Using PBE+U in VASP, we calculated the formation energy for one candidate at a time in order to find which of 12 crystals of space group I4_1/amd reaches -2.29 eV/atom within 0.10 eV/atom. For each candidate the mean atomic mass is already available, and the values are listed below.

| candidate | mean atomic mass (u) |
|---|---|
| VAl2O5 | 23.11 |
| Co2Hg2OF6 | 59.00 |
| GdGa2Pd9 | 104.54 |
| YVO4 | 33.97 |
| Eu4In2C | 121.36 |
| GdCoNi8Si2 | 61.82 |
| PrVO4 | 42.64 |
| V2AsO5 | 32.10 |
| V2InO4 | 40.10 |
| EuZn8Cd3 | 84.35 |
| EuCo9Sn2 | 76.65 |
| MnCr2O4 | 31.85 |

In previous work on crystals of space group I4_1/amd, crystals with a higher mean atomic mass were found for the most part to have a higher formation energy. This observation informed the order in which candidates were examined. The initial candidate was V2AsO5, whose formation energy came out at -2.10 eV/atom. With the result above the target, the search moved to VAl2O5, whose mean atomic mass is lower at 23.11 u, and obtained -2.93 eV/atom. A straight line through the last two results places the target at a mean atomic mass of about 30.04 u. Of the remaining candidates, MnCr2O4 (31.85 u) comes closest, and it gave -2.33 eV/atom. As the value lies within the tolerance, this is the crystal sought, found after three runs.